Searching crystals of three elements for a wanted longitudinal speed of sound

We search 9 crystals of three elements for a longitudinal speed of sound of 8.18 km/s. The tolerance is 0.09 km/s. Candidates are calculated one at a time with HSE06 in the unnamed code.

For each candidate, earlier calculations provide the volume per atom. These values are collected below.

```
candidate         structure  volume per atom (Å³)
SrTiO3                  R3m                11.865
Y3InN                 Pm-3m                22.143
BaGeO3     cubic perovskite                11.880
Mg3CdS4               P-43m                23.351
Sc2InN3              I4/mmm                11.726
Lu4SeS3               Pm-3m                20.146
SrGeO3     cubic perovskite                10.945
LiTaO3     cubic perovskite                12.075
KTaO3      cubic perovskite                12.668
```

We know something from earlier results. In crystals of three elements, the longitudinal speed of sound is mostly lower when the volume per atom is larger. The search uses this.

Starting with LiTaO3, we obtain 7.58 km/s. Too low. The next choice is Sc2InN3, whose volume per atom is smaller, at 11.726 Å³. Its result is 8.23 km/s. The target was 8.18 km/s. This crystal meets it, so the search stops here.